The aim is to find which of 16 crystals of space group R-3m that contain copper has a basal-plane Drude plasma energy of 5.8 eV, within 0.1 eV. The basal-plane Drude plasma energy is calculated with PBEsol in VASP, one candidate at a time. From earlier calculations, the candidates have the following volumes per atom.

| candidate | volume per atom (Å³) |
|---|---|
| NiCu | 10.769 |
| AlNiCu2 | 11.950 |
| Al3Cu2 | 13.926 |
| NiCu3 | 11.043 |
| CuPt | 13.403 |
| CoCu2Ag | 12.596 |
| InCuSn | 21.040 |
| AlCoCu2 | 11.989 |
| Cu3Pt | 12.549 |
| Cu2AgPt | 13.744 |
| ZnCu | 12.423 |
| CuAgSn | 18.801 |
| CoNiCu2 | 10.825 |
| AlCu2Pt | 13.259 |
| Al2Cu2Ag | 14.079 |
| NiCu2Pt | 12.294 |

In crystals of space group R-3m that contain copper, earlier results link a larger volume per atom mostly to a higher basal-plane Drude plasma energy. This trend guides which candidate comes next.

1. The basal-plane Drude plasma energy of CoNiCu2, the first candidate, comes out as 6.1 eV.
2. The result is too high. Next is NiCu, whose volume per atom is smaller (10.769 Å³), giving 5.8 eV.

This is within tolerance of the target, 5.8 eV, so this crystal is the one sought. The search took two runs.